Searching over the pressure for a chosen volume per atom of Ni2SbAs (P-6m2)

Which pressure brings the volume per atom of Ni2SbAs (P-6m2) to 15.9 Å³, give or take 0.1 Å³? The calculations below, done with PBE in VASP, settle it. Settings other than 0, 2, 4 and 8 GPa could not be run, so only those values are covered.

First try: 0 GPa, which gives 16.1 Å³.

So far the result is too high, and pressure lowers the volume per atom. That points to 4 GPa, and running it gave 15.6 Å³.

The last two results, joined by a straight line, hit the target at roughly 1.6 GPa. So next is 2 GPa, giving 15.9 Å³.

With that, the target is met within tolerance and no further runs are needed.